Finding the strain along [100] under uniaxial stress that gives Na2TaNbO6 (P4/mmm) a wanted mean nearest-neighbour distance

The task: find the strain along [100] under uniaxial stress at which Na2TaNbO6 (P4/mmm) has a mean nearest-neighbour distance of 2.132 Å, to within 0.002 Å. Each run is a PET-OMat-S calculation in UPET. The choice is limited to -4.5, -3, -1.5 and 0 %, the only settings at which runs can be made.

A first run at 0 % gives 2.159 Å. So far the result is too high. We know that stretching a crystal usually moves its atoms apart, so we move to −1.5 % and get 2.146 Å.

A linear estimate from the last two runs points to about −3.1 %, so we run at −3 %, the closest setting, and get 2.132 Å. That is close enough to 2.132 Å, so we stop.

The following table summarises each run in the order of calculation.

```
strain (%)	mean nearest-neighbour distance (Å)
0	2.159
-1.5	2.146
-3	2.132
```